### Target volume per atom of KScRu2O6 (P4/mmm): scan in pressure

At which pressure does KScRu2O6 (P4/mmm) reach a volume per atom of 10.7 Å³, within 0.1 Å³? This is determined by calculations with PBEsol in VASP. The data set contains runs at 0, 3, 6 and 12 GPa and at no other settings.

Run 1: 0 GPa, result 11.3 Å³. Value so far: too high. Physically, pressure lowers the volume per atom. The search therefore moves to 3 GPa, with the result 11.2 Å³. The last step moved in the right direction but not far enough. The next run, at 6 GPa, gives 11.0 Å³. A straight line through the last two runs reaches the target at about 10.5 GPa. The nearest available setting is 12 GPa, which gives 10.7 Å³. With 10.7 Å³ at 12 GPa, the target of 10.7 Å³ is met after four runs.